# Candidates among crystals that contain silicon for a specified maximum zone-centre phonon frequency without LO shift

I search 10 crystals that contain silicon for a maximum zone-centre phonon frequency without LO shift of 876.6 cm⁻¹ ± 30.0 cm⁻¹, calculating one candidate after another with PET-OMat-S in UPET. I start from the mean nearest-neighbour distances of the candidates, which earlier calculations provide:

```
candidate  structure  mean nearest-neighbour distance (Å)
Ni3IrSi4          Pm                               2.3232
V2Si3Ge           C2                               2.4931
Si4GeSn         P3m1                               2.4061
V2FeSi       Heusler                               2.5303
TiWSi4          F222                               2.5138
ZrSi3O8         Cmmm                               1.8252
ZrPdSi2       P4/mmm                               2.7751
BeSiN2         P-6m2                               1.6938
Si5C           I-4m2                               2.1752
GaSiN2      P6_3/mmc                               1.7795
```

Guide for the choice: in earlier results for crystals that contain silicon, crystals with a larger mean nearest-neighbour distance have mostly had a lower maximum zone-centre phonon frequency without LO shift. The first candidate is GaSiN2, and its maximum zone-centre phonon frequency without LO shift comes out as 1072.6 cm⁻¹. Too high. I pick Si5C, with a larger mean nearest-neighbour distance of 2.1752 Å, and get 593.4 cm⁻¹. Fitting a straight line to the last two results gives a mean nearest-neighbour distance of about 1.9413 Å. The nearest candidate left is ZrSi3O8, at 1.8252 Å, which gives 878.7 cm⁻¹. This crystal fits the requirement. Search complete.